Finding the right strain along [001] under uniaxial stress for a target minimum direct gap in SiGeO4 (P-42_1m)

For SiGeO4 (P-42_1m), I searched for the strain along [001] under uniaxial stress that sets its minimum direct gap to 2.779 eV, within 0.008 eV, using WC in Quantum ESPRESSO. Before these calculations, I had relaxed the crystal structures with PBEsol. The settings available to me were limited to 0, +0.5, +1 and +1.5 %.

My first run, at 0 %, gives 2.944 eV.
At the edge of the available range, the first setting gives a value above the target. The search is thus restricted to one side. Setting +0.5 % is tried next and yields 2.888 eV.
By a straight line through the last two points, the target should lie around +1.47 %. At +1.5 %, the nearest setting, the result is 2.778 eV.
That is close enough to the target of 2.779 eV, so the search ends after three runs.